The mean nearest-neighbour distance of LaScAl2O6 (Imm2) depends on the pressure. We seek the setting that gives 1.9626 Å, within 0.0007 Å, using calculations with MACE-MPA-0 in MACE. Calculations are available only at the following settings: 0, 1.5, 3 and 4.5 GPa.

The calculation at 0 GPa, our starting point, gives 1.9773 Å. Because pressure usually brings the atoms closer together, a result that is too high tells us on which side of the current setting to look. The next run uses 3 GPa and yields 1.9672 Å. Drawing a straight line through the two most recent points, we expect the target at roughly 4.4 GPa. The closest setting we can use is 4.5 GPa. It gives 1.9624 Å. This value is close enough to 1.9626 Å, and the search is complete after three runs.